The volume per atom is to be calculated with MACE-MPA-0 in MACE, one crystal at a time, until one of 11 crystals of space group C2/m that contain sulfur is found with a value of 20.52 Å³, within 0.30 Å³. The table gives the known mean atomic mass of all candidates.

```
candidate  mean atomic mass (u)
Pb5SeS4                     124
Cs2LaLuS4                    88
Na2LaLuS4                    61
Zr2HfTiS8                    55
Rb2LaLuS4                    77
TiMo2SnS8                    51
Ca4CSI2                      57
K2LaLuS4                     65
SnPb4S5                     111
Pb4Te2SeS                   149
HfZnTl2S4                    98
```

A guide for the search comes from earlier results for crystals of space group C2/m that contain sulfur. Within this group, a higher mean atomic mass mostly goes with a larger volume per atom.

Candidate 1 is Pb4Te2SeS, giving 32.02 Å³.

Since the value is too high, the next crystal should have a lower mean atomic mass. The choice is TiMo2SnS8, at 51 u, and it yields 20.63 Å³.

The result for TiMo2SnS8, 20.63 Å³, meets the target, and the search ends there after two runs.